The task is to find the share of Se replaced by Te giving CaSe (rock salt) a transverse speed of sound of 2.773 km/s, to within 0.030 km/s. Runs are done with PBEsol in VASP 6.6.1. Calculations can be run at 0, 25, 50, 75 and 100 % and at no other settings.

We start at 0 % and obtain 2.983 km/s. Result of the first run: too high, at the end of the range of settings. The search therefore continues on the one remaining side, with 25 %, which gives 2.789 km/s. The target, 2.773 km/s, is met within tolerance. Search complete.